Selecting one of the crystals of space group I-4m2 by its effective hole mass

The search looks among 11 crystals of space group I-4m2 for one with an effective hole mass of 0.177 mₑ, within 0.010 mₑ. Each candidate is calculated in turn with PBE+D4 in CP2K 2026.2. The following table shows the minimum direct gap for each candidate, taken from earlier calculations.

| candidate | minimum direct gap (eV) |
|---|---|
| MgZn2S3 | 2.400 |
| In5AsP4 | 0.334 |
| MgZn2Se2S | 1.804 |
| AlGa2SbAs2 | 0.317 |
| Al3SbAs2 | 1.199 |
| Al3AsP2 | 1.902 |
| MgZn2O3 | 1.362 |
| AlGa2Sb2P | 0.554 |
| Zn2CdSe2S | 1.049 |
| Zn2HgSe2S | 0.389 |
| MgZn2Se3 | 1.590 |

In crystals of space group I-4m2, the minimum direct gap and the effective hole mass mostly rise together, as earlier results show. Those with a larger minimum direct gap thus tend to have a larger effective hole mass. This guided the search. The first calculation, for AlGa2SbAs2, gives 0.076 mₑ. The value is too low. The search moves to a larger minimum direct gap. AlGa2Sb2P, with 0.554 eV, gives 0.114 mₑ. The last two results define a straight line. It reaches the target near a minimum direct gap of 0.947 eV. Zn2CdSe2S, with 1.049 eV, is closest. It yields 0.239 mₑ. Of the values computed in three runs, the one for Zn2CdSe2S (0.239 mₑ) came closest. By those results and the search rule, the wanted crystal should have a minimum direct gap between 0.554 eV and 1.049 eV. No untried candidate falls there, so the search ends without a result.